**Tuning the minimum direct gap of SrBi2O6 (P-31m) by strain along [11-20] under uniaxial stress**

To see at which strain along [11-20] under uniaxial stress SrBi2O6 (P-31m) attains a minimum direct gap of 1.842 eV, within 0.008 eV, we run a sequence of calculations with r2SCAN in VASP. The calculations are limited to a fixed set of settings, namely 0, +1, +2 and +3 %, and no values in between are available.

The first calculation is done at +1 %. It gives 1.893 eV.

The result lies above the target, and one run alone does not tell us the direction. At +2 % we get 1.838 eV. The result is close enough to the target of 1.842 eV, and no further runs are needed.